# Screening crystals that contain magnesium for a target volume per atom

Which of 11 crystals that contain magnesium has a volume per atom of 26.02 Å³, to within 0.50 Å³? To answer this, the volume per atom is calculated candidate by candidate with PET-MAD-S 1.6, using UPET 0.3.1. The candidates are listed below together with their mean atomic mass, which is known beforehand.

| candidate | structure | mean atomic mass (u) |
|---|---|---|
| MgHg2Te2Se | P3m1 | 126.61 |
| MgCuP | P4/nmm | 39.61 |
| MgZn4In3Pt4 | Pmm2 | 117.55 |
| Rb2MgF4 | I4/mmm | 38.75 |
| MgVAsO6 | Cm | 27.35 |
| LiMg7 | P-6m2 | 22.13 |
| CaMg2AsN | C2/m | 35.52 |
| Mg6ZnCdO8 | P2/m | 28.23 |
| MgPdF4 | Cmmm | 34.45 |
| Li2MgGeSe4 | I-42m | 53.34 |
| Mg2ZnCdSe4 | Cm | 67.79 |

Since earlier results for crystals that contain magnesium show a larger volume per atom mostly accompanying a higher mean atomic mass, this relation serves as a guide in the search.

For Rb2MgF4, with which the search opens, the result is 16.15 Å³.

This is too low, so the next candidate should have a higher mean atomic mass. We choose Mg2ZnCdSe4, whose mean atomic mass is 67.79 u, and obtain 25.95 Å³.

The crystal therefore matches the target within the tolerance and is the one the search was looking for.